Which of 12 crystals of space group P4/mmm has a density of 6.91 g/cm³, within 0.30 g/cm³? The density is calculated for one candidate at a time with PBE in VASP.

The table lists the known mean atomic mass of every candidate.

| candidate | mean atomic mass (u) |
|---|---|
| Al3RhIr2 | 94.72 |
| CsKF2 | 52.50 |
| NiAg | 83.28 |
| HfSn2Pb3O9 | 78.77 |
| Co9PdPt2 | 85.58 |
| MoTeO6 | 39.94 |
| RbNaH2 | 27.62 |
| CdSnSeS | 85.54 |
| CoNiIr2Ru4 | 113.29 |
| LaTiSO2 | 50.17 |
| Ti2SnPbSe6 | 89.55 |
| Fe2NiPt | 91.37 |

In earlier results on crystals of space group P4/mmm, the density was mostly higher for those with a higher mean atomic mass. This trend guides the choice.

The first calculation, for RbNaH2, gives a density of 2.10 g/cm³.

Since the value falls short of the target, we pick CsKF2, with a higher mean atomic mass of 52.50 u. Its result is 3.50 g/cm³.

Drawing a straight line through the last two points gives a mean atomic mass of about 113.10 u for the target. CoNiIr2Ru4, with 113.29 u, is the nearest remaining candidate and gives 14.20 g/cm³.

A linear estimate from the last two results places the target near a mean atomic mass of 71.87 u. The closest candidate left is HfSn2Pb3O9, at 78.77 u, which yields 9.25 g/cm³.

The search ends without a match. Based on the results so far and the rule guiding the search, the wanted crystal should have a mean atomic mass between 52.50 u and 78.77 u, but none of the untried candidates falls in that range. The closest result was that of HfSn2Pb3O9, at 9.25 g/cm³.